Search among point defects in crystals that contain silicon for a specified substitution energy

Which of 12 point defects in crystals that contain silicon has a substitution energy of 1.937 eV, to within 0.100 eV? Candidates are calculated one after another with HSE06 in VASP 6.6.1. The table below shows the distance to the site's neighbours of each candidate, as obtained in earlier calculations.

```json
[
  {"candidate": "Cu2HgSiTe4", "crystal structure": "I-42m", "defect": "Ge-doped, cell of 40 atoms", "mean distance to neighbours (Å)": 2.613},
  {"candidate": "SiN2", "crystal structure": "Pa-3", "defect": "Ge-doped, cell of 24 atoms", "mean distance to neighbours (Å)": 1.960},
  {"candidate": "BaSi2", "crystal structure": "P4_332", "defect": "Al-doped, cell of 48 atoms", "mean distance to neighbours (Å)": 2.506},
  {"candidate": "SiS2", "crystal structure": "I-42d", "defect": "Ge-doped, cell of 48 atoms", "mean distance to neighbours (Å)": 2.221},
  {"candidate": "Zn2Si2As3P", "crystal structure": "C2", "defect": "Ge-doped, cell of 32 atoms", "mean distance to neighbours (Å)": 2.419},
  {"candidate": "Mg8SiGe3", "crystal structure": "Pm-3m", "defect": "P-doped, cell of 24 atoms", "mean distance to neighbours (Å)": 2.775},
  {"candidate": "SiC", "crystal structure": "zinc blende", "defect": "V-doped, cell of 54 atoms", "mean distance to neighbours (Å)": 1.956},
  {"candidate": "CdCuAgSiTe4", "crystal structure": "I-4", "defect": "Au-doped, cell of 40 atoms", "mean distance to neighbours (Å)": 2.753},
  {"candidate": "Si2SnN4", "crystal structure": "Cc", "defect": "C-doped, cell of 28 atoms", "mean distance to neighbours (Å)": 1.842},
  {"candidate": "SrSiO3", "crystal structure": "cubic perovskite", "defect": "Ba-doped, cell of 40 atoms", "mean distance to neighbours (Å)": 2.635},
  {"candidate": "SiO2", "crystal structure": "P6_322", "defect": "H-doped, cell of 36 atoms", "mean distance to neighbours (Å)": 1.781},
  {"candidate": "Mg2Si2AsP3", "crystal structure": "C2", "defect": "Te-doped, cell of 64 atoms", "mean distance to neighbours (Å)": 2.706}
]
```

In earlier results for point defects in crystals that contain silicon, those with a larger distance to the site's neighbours have, for the most part, a lower substitution energy. The selection of candidates takes this into account. The search begins with C-doped Si2SnN4, for which the calculated substitution energy is 2.879 eV. That is too high, so the next candidate has a larger distance to the site's neighbours: V-doped SiC, at 1.956 Å. It gives 2.005 eV. This crystal therefore meets the target of 1.937 eV within the tolerance and is the one sought.